Among 11 crystals that contain beryllium, a crystal with a longitudinal speed of sound of 5.626 km/s, within 0.090 km/s, was sought by calculating the longitudinal speed of sound of one candidate after another with PET-OMat-S in UPET. The following table lists the candidates with their previously known mean atomic masses.

\begin{tabular}{lr}
\hline
candidate & mean atomic mass (u) \\
\hline
BeSe (zinc blende) & 44.0 \\
Be4SeS3 (P-43m) & 26.4 \\
Be6TeSe5 (Cm) & 48.0 \\
ZnBeS2 (P-4m2) & 34.6 \\
CsBe4P3 (P4/mmm) & 32.7 \\
Be2GeSnAs4 (I-4) & 63.6 \\
BeHgS2 (R3m) & 68.4 \\
Mg3Zn2BeCd2S8 (Cmm2) & 43.4 \\
BeCd3O4 (I-42m) & 51.3 \\
BeCd2Se3 (Cc) & 78.5 \\
BeAg2SnS4 (I-4) & 59.0 \\
\hline
\end{tabular}

The choice was guided by earlier results for crystals that contain beryllium, in which a higher mean atomic mass usually accompanied a lower longitudinal speed of sound.

The search begins with BeCd2Se3, which gives 3.966 km/s. This is too low, so a crystal with a lower mean atomic mass is taken next: BeCd3O4, with a mean atomic mass of 51.3 u. It gives 5.007 km/s. A straight line through the last two results puts the target at a mean atomic mass of about 35.1 u. Of the remaining candidates, ZnBeS2 comes closest with 34.6 u, and it gives 6.480 km/s. A linear estimate from the two latest results places the target near a mean atomic mass of 44.3 u. The nearest remaining crystal is BeSe (44.0 u), which yields 5.875 km/s. From the last two results, a linear estimate points to a mean atomic mass of about 47.9 u. Among the crystals not yet calculated, Be6TeSe5 lies nearest, at 48.0 u, and gives 5.586 km/s. Its result meets the target of 5.626 km/s within the tolerance, which identifies it as the crystal sought.